# Ga2O3 (R-3c): adjusting share of Ga replaced by Al to obtain a required volume per atom

For Ga2O3 (R-3c), the question is which share of Ga replaced by Al yields a volume per atom of 8.7 Å³, within 0.1 Å³. The answer is sought through PBE calculations performed with VASP. Only the settings 0, 25, 50, 75 and 100 % are accessible to the calculations.

A first calculation is made at 50 %, with the result 9.4 Å³. The first value lies above the target. To determine which way to proceed, a second calculation is made at 75 %, giving 9.1 Å³. Because the previous step fell short, the search proceeds further, to 100 %. The value obtained is 8.8 Å³. The target is thereby reached within the tolerance, which ends the search after a total of three runs.